We sought, among 14 crystals of three elements, one with a refractive index of 2.363, within 0.020. The refractive index was calculated for one candidate at a time, using HLE16 in VASP 6.6.1. All calculations were performed on structures relaxed beforehand with r2SCAN. As a starting point, the following table gives the minimum direct gap of each candidate from earlier calculations.

```json
[
  {"candidate": "AlAgTe2", "structure": "I-42d", "minimum direct gap (eV)": 1.886},
  {"candidate": "ZnGeP2", "structure": "I-42d", "minimum direct gap (eV)": 1.824},
  {"candidate": "AlIn3O6", "structure": "R3", "minimum direct gap (eV)": 2.832},
  {"candidate": "YIn3O6", "structure": "R3", "minimum direct gap (eV)": 3.151},
  {"candidate": "ScIn3O6", "structure": "R3", "minimum direct gap (eV)": 3.299},
  {"candidate": "AlAgSe2", "structure": "I-42d", "minimum direct gap (eV)": 2.493},
  {"candidate": "Mg3ZnSe4", "structure": "P-43m", "minimum direct gap (eV)": 3.472},
  {"candidate": "SiC2N4", "structure": "Pn-3m", "minimum direct gap (eV)": 4.833},
  {"candidate": "LuTaO4", "structure": "Cmc2_1", "minimum direct gap (eV)": 3.732},
  {"candidate": "Ba2HfS4", "structure": "I4/mmm", "minimum direct gap (eV)": 1.305},
  {"candidate": "Mg3ZnS4", "structure": "P-43m", "minimum direct gap (eV)": 4.469},
  {"candidate": "Mg3ZnTe4", "structure": "P-43m", "minimum direct gap (eV)": 2.833},
  {"candidate": "LaTaO4", "structure": "Cmc2_1", "minimum direct gap (eV)": 1.965},
  {"candidate": "GaIn3O6", "structure": "R3", "minimum direct gap (eV)": 2.500}
]
```

Earlier results for crystals of three elements show that those with a larger minimum direct gap mostly have a lower refractive index, and this trend guided the choice of candidates.

The first candidate, Mg3ZnS4, gives a refractive index of 1.870.

Next, YIn3O6 was chosen for its smaller minimum direct gap of 3.151 eV, since the previous value was too low. It yields 1.954.

The result falls short of the target. Moving to a smaller minimum direct gap, we calculated LaTaO4 (1.965 eV) and obtained 2.371.

Since its value matches the target of 2.363 within the tolerance, this crystal is the one that was looked for.